Finding a wanted minimum direct gap among crystals that contain gallium

The aim is to find, among 12 crystals that contain gallium, a crystal whose minimum direct gap is 0.588 eV within 0.100 eV. We use WC in ABINIT 10.8.3 and calculate one candidate at a time. Structure relaxation had been done separately, with r2SCAN. The mean atomic mass is already known for every candidate and is listed below.

\begin{tabular}{lr}
\hline
candidate & mean atomic mass (u) \\
\hline
GaP (R-3m) & 50.35 \\
LuGaO3 (C2/m) & 58.54 \\
GaInO3 (R3m) & 46.51 \\
Al2GaSb3 (I-4m2) & 81.49 \\
Al2GaB2As5 (Imm2) & 51.99 \\
AlGa2In3P6 (Pm) & 58.06 \\
GaAgSeS (I2\_12\_12\_1) & 72.16 \\
LuGaO3 (R3m) & 58.54 \\
Al2GaAs3 (I-4m2) & 58.08 \\
Be2GaCuS4 (I-42m) & 34.94 \\
Li4AlGa3O8 (P1) & 24.49 \\
GaAl3N4 (P-43m) & 25.84 \\
\hline
\end{tabular}

The choice is guided by a trend seen in earlier results for crystals that contain gallium: a higher mean atomic mass mostly means a smaller minimum direct gap.

For AlGa2In3P6, the first candidate, the minimum direct gap is 1.009 eV.

The result is above the target. Next is LuGaO3 (C2/m), with a higher mean atomic mass of 58.54 u, which gives 3.140 eV.

The result for LuGaO3 (C2/m) moved away from the target, against the rule of thumb. So the mean atomic mass is not all that counts. We continue the search. We need a lower value, so we choose Al2GaSb3 with its higher mean atomic mass of 81.49 u. It gives 0.628 eV.

This crystal meets the target of 0.588 eV, so the search stops after three runs.